Finding the strain along [001] under uniaxial stress that gives Ti4CN3 (Cmmm) a target volume per atom

Aim: find the strain along [001] under uniaxial stress at which Ti4CN3 (Cmmm) has a volume per atom of 9.73 Å³, within 0.01 Å³, using PBE in VASP. The only available settings are -0.8, 0, +0.8 and +1.6 %.

The search starts at +1.6 %, which gives 9.82 Å³. Because stretching a crystal usually gives it more volume, a value that is too high points to 0 % as the next setting. It gives 9.73 Å³. This meets the target of 9.73 Å³ within tolerance, and no further runs are needed.